This brief seeks the share of P replaced by N that brings the density of AlP (zinc blende) to 3.237 g/cm³ within 0.060 g/cm³, using LDA in CP2K 2026.2. Only the following settings can be calculated: 0, 25, 50, 75 and 100 %.

The first run, at 25 %, gives 2.628 g/cm³. The value is too low. With only one run the direction is unknown, so a second run follows at 50 %, giving 2.852 g/cm³. By a linear estimate the target lies at about 93 %. The nearest setting is 100 %, and it returns 3.347 g/cm³. The target lies between the results at 50 % and 100 %, so the next run is at 75 %, between them. It gives 3.058 g/cm³. No setting meets the target. 75 % and 100 % are neighbours, and 3.237 g/cm³ lies between their results, but neither is within the tolerance. The closest is 100 %, at 3.347 g/cm³. A straight line between the two reaches 3.237 g/cm³ at about 90 %.

For reference, the runs are tabulated here in the sequence in which they were made.

| share replaced (%) | density (g/cm³) |
|---|---|
| 25 | 2.628 |
| 50 | 2.852 |
| 100 | 3.347 |
| 75 | 3.058 |